Which pressure gives Ge (Ia-3) the density we want?

For Ge (Ia-3), which pressure gives a density of 5.80 g/cm³, within 0.02 g/cm³? I find out by running Tersoff calculations in LAMMPS. Runs are available at 0, 1, 2, 3 and 4 GPa and at no other setting.

I begin with 1 GPa, which yields 5.83 g/cm³. The current result is too high. I use the fact that pressure raises the density to choose the side, and run 0 GPa. The result is 5.75 g/cm³. The search ends without a match. The target of 5.80 g/cm³ lies between the results for 0 GPa and 1 GPa, which are neighbours, yet both miss the tolerance. I report 1 GPa as the closest, with 5.83 g/cm³. Interpolating linearly between the two gives about 0.6 GPa.